# A search of crystals of two elements for a given density

Which of 15 crystals of two elements reaches a density of 5.880 g/cm³, within 0.500 g/cm³? Candidates are calculated one after another with CHGNet 0.3.0 in the chgnet package.

The candidates, with their known mean atomic mass:

```
candidate	mean atomic mass (u)
MoO2 (rutile)	42.6
NbRh3 (Cu3Au type)	100.4
SiO2 (I4_1/amd)	20.0
CuAu (P4/mmm)	130.3
NaC (I4_1/acd)	17.5
BeF2 (P6_222)	15.7
HfFe2 (P6_3/mmc)	96.7
Ni3Si (Cu3Au type)	51.0
Pd4S (P-42_1c)	91.5
CdO (wurtzite)	64.2
CoPt (R-3m)	127.0
HfC (P6_3mc)	95.3
WMo (Imma)	139.9
GeS (rock salt)	52.3
V3Sn (P6_3/mmc)	67.9
```

For crystals of two elements, earlier results link a higher mean atomic mass to a higher density in most cases. This trend guides which candidate comes next.

Starting with GeS, the calculated density is 4.363 g/cm³.

The result is below target. Next is V3Sn, with a higher mean atomic mass of 67.9 u, giving 7.221 g/cm³.

Estimating linearly, the target corresponds to a mean atomic mass of about 60.6 u. CdO, at 64.2 u, is run next and gives 6.235 g/cm³.

The target is met within the tolerance, and this crystal ends the search.